## Work function screening of films with (101) faces against a target value

Using CP2K 2026.2 with PBE, the work function is calculated for candidates from 12 films with (101) faces, one at a time, until one reaches 3.843 eV within 0.060 eV.

The candidates and their mean nearest-neighbour distance, as obtained in earlier calculations, are tabulated below.

\begin{tabular}{lrrr}
\hline
candidate & crystal structure & film & mean nearest-neighbour distance (Å) \\
\hline
W3Si4Ge2(101) & – & 9 Å, Ge at the surface & 2.585 \\
BaRu2As2(101) & I4/mmm & 7.9 Å & 2.633 \\
CuO(101) & – & 8 Å, O at the surface & 1.888 \\
Al4CuRu(101) & – & 8 Å, Ru at the surface & 2.429 \\
WSi2(101) & – & 9 Å, Si at the surface & 2.562 \\
BaCr2As2(101) & I4/mmm & 7.8 Å & 2.651 \\
Cu3SeO2(101) & – & 8 Å, Se at the surface & 2.003 \\
CoIrMo2(101) & – & 8 Å, Ir at the surface & 2.580 \\
Hf3AlGe2(101) & – & 8 Å, Al at the surface & 2.709 \\
NiCu(101) & – & 8 Å, Cu at the surface & 2.441 \\
LiHf3Ge2(101) & – & 8 Å, Li at the surface & 2.714 \\
Pt2Si(101) & I4/mmm & 9.8 Å & 2.425 \\
\hline
\end{tabular}

For films with (101) faces, previous results indicate that the work function is mostly smaller where the mean nearest-neighbour distance is larger, and the search makes use of this. Starting with CuO(101) gives a work function of 5.627 eV. With the value above the target, a candidate with a larger mean nearest-neighbour distance is needed, and BaCr2As2(101) (2.651 Å) gives 3.839 eV. The result is within tolerance of the target, which identifies this as the crystal sought.